# Finding a wanted volume per atom among crystals of three elements

Among 9 crystals of three elements, I searched for one with a volume per atom of 19.820 Å³, within 0.500 Å³. The calculations used SCAN in VASP, one candidate per run.

Each candidate's mean atomic mass is already available. I list them below.

```
candidate                  mean atomic mass (u)
Si5GeSn2 (P-42m)                           56.3
LaFeO3 (cubic perovskite)                  48.6
GeSnO4 (Pmmm)                              42.6
In3Sb2N (Immm)                            100.3
LaCo2Ge2 (I4/mmm)                          80.4
ZrTi2N3 (P-3m1)                            38.2
HfPbO3 (cubic perovskite)                  86.7
ZrInNi2 (P6_3/mmc)                         80.9
Ca2SbI (P3m1)                              82.2
```

Earlier results tell us something about crystals of three elements. When the mean atomic mass is higher, the volume per atom is mostly larger too. I relied on that.

Ca2SbI came first. Its volume per atom is 39.132 Å³.

The value is too high. Next came ZrTi2N3, with a lower mean atomic mass of 38.2 u. That gives 10.325 Å³.

Joining the last two results with a straight line, the target falls at a mean atomic mass of about 52.7 u. Of the remaining crystals, Si5GeSn2 is closest, at 56.3 u. It gives 23.567 Å³.

From the last two runs, a linear estimate gives a mean atomic mass of roughly 51.2 u. LaFeO3 has 48.6 u, the nearest of those left. The result is 11.722 Å³.

The short answer is that the search found nothing. In total it took four runs. Based on what we computed and on the search rule, the mean atomic mass we need lies between 48.6 u and 56.3 u. I went through the candidates we had not tried yet. None of them has a mean atomic mass in that range. The best we got was 23.567 Å³, for Si5GeSn2.